The task is to find, among 11 crystals that contain tellurium, a crystal whose lattice thermal conductivity at 300 K is 55.0 W/(m K), allowing a deviation of 1.0 W/(m K). We calculate the candidates one after another with PBEsol in VASP. Earlier calculations have already given the transverse speed of sound of every candidate. These values are collected in the following table.

```
candidate	transverse speed of sound (km/s)
Li2Te (antifluorite)	2.3
Be4Te3S (P-43m)	3.1
Mg2Zn2TeS3 (P3m1)	2.3
Zn2TeS (P3m1)	2.3
Be4TeSe3 (P-43m)	3.3
Mg2Zn2CdTe5 (I-4m2)	1.8
KYTe2 (R-3m)	2.0
Mg2Cd2TeS3 (R3m)	2.0
CdAg2SnTe4 (I-42m)	1.5
Zn4Te3S (P-43m)	2.2
Cd3TeS2 (P3m1)	1.7
```

For crystals that contain tellurium, earlier results suggest a simple rule: where the transverse speed of sound is higher, the lattice thermal conductivity at 300 K is mostly higher as well. We let this rule guide the search.

A first calculation is made for Zn4Te3S. The result is 9.5 W/(m K). This is too low, so we next choose a crystal with a higher transverse speed of sound: Be4TeSe3, whose transverse speed of sound is 3.3 km/s. It gives 55.2 W/(m K). This is the crystal we were looking for, and the search ends here after two runs.